Calculations with MACE-MPA-0 in MACE 0.3.16 were run to find the pressure that brought the density of W2MoO9 (P4/mmm) to 5.91 g/cm³ within 0.01 g/cm³. The calculations could be set up at 0, 1.5, 3 and 6 GPa and at no other settings.

At 0 GPa, the initial run yielded 5.86 g/cm³.

Because pressure raises the density, and because the value so far was too low, the search continued with 3 GPa. This run gave 5.94 g/cm³.

A linear estimate from the last two results put the target at about 1.9 GPa. The run was made at 1.5 GPa, the closest setting, and gave 5.90 g/cm³.

That value lay within the tolerance, and the search was closed.